Which of 12 crystals that contain carbon has a density of 7.651 g/cm³, within 0.300 g/cm³? To answer this, I calculated the density of one candidate after another with r2SCAN in VASP 6.6.1. The mean atomic mass of each candidate is already known and is listed in the following table.

| candidate | mean atomic mass (u) |
|---|---|
| ZrNbCN (P4/mmm) | 52.5 |
| TaVC (P3m1) | 81.3 |
| Ti2Nb2CN3 (I4/mmm) | 41.9 |
| Nb2GaC (P6_3/mmc) | 66.9 |
| HfSi3C4 (P3m1) | 38.8 |
| NbV2CN2 (Amm2) | 39.1 |
| SnGeSiC (Pmn2_1) | 57.9 |
| GeC7 (Cm) | 19.6 |
| Hf2Ta4WC7 (Cm) | 96.3 |
| NaLiCO3 (C2/m) | 15.0 |
| Hf5C4N (R-3m) | 95.5 |
| Si4Ge5Sn2C (Cm) | 60.4 |

Among crystals that contain carbon, a higher mean atomic mass has mostly gone with a higher density in earlier results, and I chose candidates accordingly.

The density of Ti2Nb2CN3, the first candidate, is 6.740 g/cm³.

Because this is too low, I picked ZrNbCN next, with a higher mean atomic mass (52.5 u). The calculation yields 7.458 g/cm³.

With this result, the crystal meets the target value 7.651 g/cm³, and no further candidates were needed.